**Which of the crystals of three elements has the wanted band gap**

Among 14 crystals of three elements, I looked for one with a band gap of 2.886 eV to within 0.200 eV, running SCAN in GPAW 26.7.0 on one candidate after the other. Before these calculations, the structures had been relaxed with PBEsol.

Every candidate has a known mean atomic mass, shown in the following table.

```
candidate	structure	mean atomic mass (u)
ZrGeO4	Cmmm	37.98
Sc3PbC	Pm-3m	70.82
Sn4Se3S5	Cm	72.67
TaNbC2	P-3m1	74.47
LaCuO2	R-3m	58.61
Y2InN3	P-3m1	55.78
Ni7IrSi8	Cm	51.73
LiNbO3	R-3	29.57
LaAlO3	P3m1	42.78
Mg3CuO4	Pm-3m	25.06
LiTaO3	Cmcm	47.18
MgTiO3	R-3	24.03
ScIrSi3	I4mm	64.29
AlIn3P4	Cm	61.92
```

The choice follows a trend seen in earlier results for crystals of three elements: those with a higher mean atomic mass mostly have a smaller band gap.

For LiTaO3, the first candidate, the result is 4.161 eV. To bring the value down, the next candidate has a higher mean atomic mass: LaCuO2 (58.61 u). The result is 2.795 eV. The value is acceptably close to 2.886 eV, which makes this crystal the answer.